We seek the biaxial strain in the (001) plane at which Al12Sb3As8P (Cm) attains a minimum direct gap of 1.268 eV to within 0.008 eV, determining it through PBE calculations in Quantum ESPRESSO 7.5. It should be kept in mind that the available settings are limited to 0, +0.5, +1 and +1.5 %.

A calculation at +1.5 % provides the starting value of 1.196 eV. A value that is too low at the very end of the range leaves only the settings on one side to be tried, and the search accordingly moved to +1 %, where the result was 1.264 eV. As this result falls within the tolerance around the target of 1.268 eV, the search stopped at this point.